Finding the biaxial strain in the (100) plane that gives ZnAlInTe2S2 (C2) a chosen minimum direct gap

We want to find the biaxial strain in the (100) plane at which ZnAlInTe2S2 (C2) has a minimum direct gap of 1.453 eV, within 0.008 eV. To find it, we use calculations with r2SCAN, carried out in GPAW 26.7.0. Calculations are available only at the following settings: -1.6, -0.8, 0, +0.8 and +1.6 %.

Our starting point is -1.6 %, which gives 1.482 eV.

Since the first run already sat at one end of the range of settings and its value was too high, the remaining candidates all lie on one side of it. Of these, 0 % comes next, and it gives 1.418 eV.

A linear estimate from the last two runs puts the target at about -0.88 %. The nearest setting we can use is -0.8 %, and it gives 1.454 eV.

That is close enough to 1.453 eV, and the search stops after three runs.